The question is which of 11 crystals that contain cobalt has a volume per atom of 13.6 Å³, within 0.4 Å³. The volume per atom is calculated for one candidate at a time with PBE in VASP.

The following table lists each candidate with its mean atomic mass.

| candidate | structure | mean atomic mass (u) |
|---|---|---|
| Er2CoSi2 | C2/m | 89.9 |
| Fe5CoB6 | Amm2 | 33.6 |
| Ti2FeCoO6 | R3 | 30.7 |
| Co3Pd2 | I4/mmm | 77.9 |
| ZrHfCoP | P2_1/m | 89.9 |
| AlCdCoRu | P4mm | 74.8 |
| CoPd3Si2Ge2 | Pm | 72.5 |
| Co2Ni2B3 | C2/c | 38.2 |
| LuCoSn4 | Cmmm | 118.1 |
| Ho2Zn9Co6Ge2 | R-3m | 74.6 |
| CoPdSiGe | P4mm | 66.5 |

The choice of candidate follows a rule for crystals that contain cobalt. In earlier results, a higher mean atomic mass mostly came with a larger volume per atom.

The first candidate is CoPd3Si2Ge2. Its volume per atom comes out as 15.0 Å³. This is above the target. The next candidate should have a lower mean atomic mass. The choice is CoPdSiGe (66.5 u), which gives 13.7 Å³. With this result the search is complete after two runs. This crystal is the answer.